**Search over pressure for a chosen lattice parameter a of TiNiSi (Pnma)**

At which pressure does the lattice parameter a of TiNiSi (Pnma) come to 6.091 Å, within 0.005 Å? This was answered with PBE calculations in GPAW. Runs were possible only at 0, 3, 6 and 9 GPa.

Run 1 was made at 9 GPa and gave 6.057 Å. It is known that pressure usually shortens the lattice parameters. Because the current value was too low, 3 GPa was chosen next. It gave 6.124 Å. A straight line through the two latest runs gave about 6.0 GPa for the target, so the next run was at 6 GPa, the closest available. It gave 6.089 Å. As this lay within the tolerance, the search stopped here, having used three runs.

The table below records every run from this study in the order it was carried out.

```
pressure (GPa)  a (Å)
9               6.057
3               6.124
6               6.089
```